Pressure required for a target lattice parameter b of Ga2CdAs2 (Cmmm)

Target: a lattice parameter b of 19.0104 Å for Ga2CdAs2 (Cmmm), within 0.0300 Å, set by pressure. Runs use r2SCAN+D3(BJ) in VASP 6.6.1. Calculations are available only at 0, 2, 4 and 6 GPa.

The search begins at 0 GPa, giving 19.5069 Å.

The value so far is too high. Since pressure usually shortens the lattice parameters, the next setting is 2 GPa, which gives 19.3046 Å.

The last two runs, joined by a straight line, reach the target at about 4.9 GPa. The run at 4 GPa, the nearest setting, yields 19.1424 Å.

By a straight line through the last two results, the target lies at about 5.6 GPa. Run at the nearest setting, 6 GPa: 19.0012 Å.

The target 19.0104 Å is met within the tolerance, which ends the search after four runs.